At which strain along [11-20] under uniaxial stress does the volume per atom of MgZnTe2 (R3m) come to 30.482 Å³? The tolerance is 0.009 Å³. Runs are done with PBEsol in VASP. The available settings are -1.5, -1, -0.5 and 0 %. No others can be run.

Starting point: -0.5 %. Result: 30.541 Å³. The value so far is too high. It is known that stretching a crystal usually gives it more volume. So the next setting is -1 %. It gives 30.480 Å³.

The target was 30.482 Å³. This result is within the tolerance. No further runs are needed. An interpolated estimate for exactly 30.482 Å³: about -0.984 %.